## Matching a wanted maximum zone-centre phonon frequency without LO shift among crystals that contain aluminium

We look among 11 crystals that contain aluminium for a maximum zone-centre phonon frequency without LO shift of 447.7 cm⁻¹, within 10.0 cm⁻¹. The maximum zone-centre phonon frequency without LO shift is computed for a single candidate at a time, using PET-OMAD-S+D3(BJ) in UPET. We already know the mean atomic mass of all candidates. Here it is.

```
candidate,mean atomic mass (u)
Al2In4B2Sb3As5 (C2),79.7
Sc2Al3GaN6 (P3m1),27.1
Al2Ga5InS8 (P3m1),48.4
Y2Sc4AlN7 (I4mm),34.5
CaAl2S4 (spinel),31.8
Y2Al3GaN6 (P3m1),34.4
Al2SbP (P3m1),51.7
AlInBiP (Pm),95.4
Al2TeSe (R3m),65.1
Al4Se3S (P3m1),47.1
YSc2Al2N5 (Cm),30.3
```

For crystals that contain aluminium, earlier results point one way. When the mean atomic mass is higher, the maximum zone-centre phonon frequency without LO shift is mostly lower. That helps decide which candidate to try. The first candidate is YSc2Al2N5. Its maximum zone-centre phonon frequency without LO shift comes out at 737.0 cm⁻¹. To bring the value down, we need a higher mean atomic mass. Al2TeSe has 65.1 u and gives 444.2 cm⁻¹. The result is within the tolerance of the target value. This crystal is the answer.